Looking through crystals that contain bismuth for a set minimum direct gap

The task is to find, among 9 crystals that contain bismuth, one with a minimum direct gap of 1.291 eV, give or take 0.090 eV. Each candidate is calculated in turn with PBEsol in GPAW. A separate method, r2SCAN, was used to relax the structures first. The mean atomic mass of each candidate is known in advance, as the table shows:

```
candidate    structure  mean atomic mass (u)
NaBiTe2       I4_1/amd                 121.8
Ca2Mg4Bi3As       P3m1                  87.9
Y2Mg3Bi4         P-43m                 120.7
Ba2NbBiO6         I4/m                  67.3
BiSbO4            Cmmm                  65.8
Ge3Bi2O9        P6_3/m                  55.7
Na3BiO4           P2/c                  42.7
La2AlBiO6        P-6m2                  61.0
Bi2SeO2         I4/mmm                 105.8
```

Past calculations on crystals that contain bismuth point to a trend. A higher mean atomic mass mostly comes with a smaller minimum direct gap. This guides the choice of candidates.

The search opens with Ge3Bi2O9. Its minimum direct gap is 3.000 eV. That is too high, so the next candidate should have a higher mean atomic mass. The choice is Bi2SeO2, whose mean atomic mass is 105.8 u. It gives 1.324 eV. The result falls within the tolerance. This is the crystal the search set out to find.